Search over 12 crystals of space group Im-3m for a longitudinal speed of sound of 4.804 km/s within 0.200 km/s. Method: PET-MAD-S 1.6 in UPET, one candidate per run. Each candidate's mean nearest-neighbour distance, taken from earlier calculations, is listed below.

```
candidate  mean nearest-neighbour distance (Å)
Cs3RbI4                                 3.9509
Sc4Cu3Au                                2.8474
CsRb3Au4                                3.5706
La4MgZn3                                3.2929
Al4Co3Ru                                2.4896
Cs3RbCl4                                3.5514
Al4Rh3Ru                                2.5828
Al3GaF12                                1.7995
V3W5                                    2.6903
Cs3RbBr4                                3.7124
Al4CoRu3                                2.5557
Ti3W5                                   2.7483
```

Guide: for crystals of space group Im-3m, earlier results show a lower longitudinal speed of sound mostly where the mean nearest-neighbour distance is larger. First: Cs3RbBr4, giving 2.514 km/s. Too low, hence Sc4Cu3Au, with mean nearest-neighbour distance 2.8474 Å, which is smaller. It gives 4.609 km/s. So this crystal is the one sought.